## Finding the shear strain between [11-20] and [1-100] that gives WS2 (R3m) the mean nearest-neighbour distance we want

For WS2 (R3m), we look for the shear strain between [11-20] and [1-100] that brings the mean nearest-neighbour distance to 2.390 Å, within 0.001 Å. Each run uses r2SCAN+D3(BJ) in the unnamed plane-wave code. The settings we can actually compute are 0, +1.2, +2.4 and +3.6 %, and that is the full list.

Our first try is at +1.2 %, and it comes out at 2.399 Å. We're above the target, but with a single run we can't tell which direction helps. So we run at 0 % and get 2.404 Å.

A straight line through the last two runs hits the target at about +3.4 %. The nearest setting we can use is +3.6 %, and it gives 2.390 Å. This one lands close enough to 2.390 Å, inside the tolerance, and the search ends.

Below, the runs appear in the order we made them, each one as described above.

| strain (%) | mean nearest-neighbour distance (Å) |
|---|---|
| 1.2 | 2.399 |
| 0 | 2.404 |
| 3.6 | 2.390 |